### Screening films with (001) faces that contain phosphorus for a target ionisation energy

Which of 13 films with (001) faces that contain phosphorus has an ionisation energy of 5.03 eV, within 0.05 eV? The ionisation energy is calculated for one candidate at a time, with PBEsol in VASP.

Earlier calculations report the mean nearest-neighbour distance for all candidates. The values are collected in the following table.

| candidate | crystal structure | film | mean nearest-neighbour distance (Å) |
|---|---|---|---|
| Cd2P3I(001) | C2/c | 3.7 Å | 2.43 |
| AlSiP3(001) | Pnma | 12.1 Å | 2.24 |
| PtP2(001) | Pa-3 | 5.7 Å | 2.21 |
| Zn3AsP5(001) | – | 14 Å, As at the surface | 2.24 |
| Na3PTeS3(001) | – | 14 Å, Te at the surface | 2.40 |
| CuP2(001) | P2_1/c | 13.7 Å | 2.21 |
| NaPF6(001) | Fm-3m | 11.7 Å | 1.70 |
| Pb2P2S7(001) | C2 | 7.3 Å | 2.17 |
| Ga2AsP(001) | C2/m | 6.7 Å | 2.34 |
| Zn3SbP5(001) | – | 14 Å, Sb at the surface | 2.25 |
| SrInP(001) | – | 9 Å, In at the surface | 2.70 |
| Na3PSeS3(001) | – | 14 Å, Se at the surface | 2.37 |
| ZnP2(001) | P4_12_12 | 18.4 Å | 2.22 |

We choose candidates using a trend in earlier results for films with (001) faces that contain phosphorus. In these, the ionisation energy is mostly lower when the mean nearest-neighbour distance is larger.

The search begins with Zn3SbP5(001). Its ionisation energy is 4.40 eV. The value falls short of the target. Pb2P2S7(001), whose mean nearest-neighbour distance is smaller at 2.17 Å, is calculated next. It gives 5.86 eV. A straight line through the last two results puts the target at a mean nearest-neighbour distance of about 2.22 Å. Of the candidates left, ZnP2(001) comes nearest, with 2.22 Å. It gives 5.00 eV. This matches the target of 5.03 eV. The search stops with this crystal.